For RuO2 (rutile) I look for the strain along [001] under uniaxial stress at which the uniaxial stress comes to -2.467 GPa, within 0.300 GPa, using GFN1-xTB calculations in tblite. For this question I work with the settings -1, -0.5, +0.5 and +1 % only, because those are the ones at which a run can be done.

At -0.5 % I obtain -1.319 GPa.

The current result is too high. I use the fact that more stretching needs more tensile stress, so -1 % is the natural next step. It gives -2.631 GPa. This is close enough to the target of -2.467 GPa, and the search ends after two runs.